I looked for the biaxial strain in the (001) plane at which the density of Zn5Hg3Se8 (Pm) reaches 6.273 g/cm³, within 0.010 g/cm³, by calculating it with PBE in VASP. Only -1, 0, +1 and +2 % can be used as settings.

I started at +1 %, which gives 6.113 g/cm³.

At this point the result was too low. It is known that stretching a crystal usually lowers its density, so the next run used −1 % and gave 6.273 g/cm³. This falls within the tolerance, which ends the search after two runs.